The mean nearest-neighbour distance of Ga3Pt5 (Cmmm) as the pressure is varied

Our question concerns Ga3Pt5 (Cmmm): what pressure brings its mean nearest-neighbour distance to 2.634 Å, give or take 0.002 Å? To find out, we run PBE calculations in Quantum ESPRESSO. The calculations in this exercise can only be run at the following settings: 0, 5, 10 and 15 GPa.

A first run at 15 GPa gives a value of 2.588 Å. Our current result is too low, and we know that pressure usually brings the atoms closer together. This tells us which side of the range to search, and the next run, with 5 GPa, gives 2.617 Å. Fitting a straight line through the last two runs, we expect the target at about -0.9 GPa, so the next run is at 0 GPa, the nearest possible setting. It gives 2.633 Å. The result is within the accepted tolerance, so we can stop.